Task: find the biaxial strain in the (001) plane at which LaC2 (I4/mmm) has a product of resistivity and mean free path of 12.02 ×10⁻¹⁶ Ω m² ± 0.02 ×10⁻¹⁶ Ω m², using PBEsol in the unnamed code. Runs can be done only at -1, 0, +1 and +2 %.

A first calculation at +1 % yields 12.40 ×10⁻¹⁶ Ω m².

Since one run cannot tell which way lowers the value, the next run is at +2 %, giving 12.42 ×10⁻¹⁶ Ω m².

Wrong direction. The run at 0 %, on the opposite side, gives 12.18 ×10⁻¹⁶ Ω m².

The linear estimate from the last two runs is about -1.3 %, so the next run is at -1 %, the closest available setting: 12.03 ×10⁻¹⁶ Ω m².

The result is close enough to 12.02 ×10⁻¹⁶ Ω m², and the search ends here.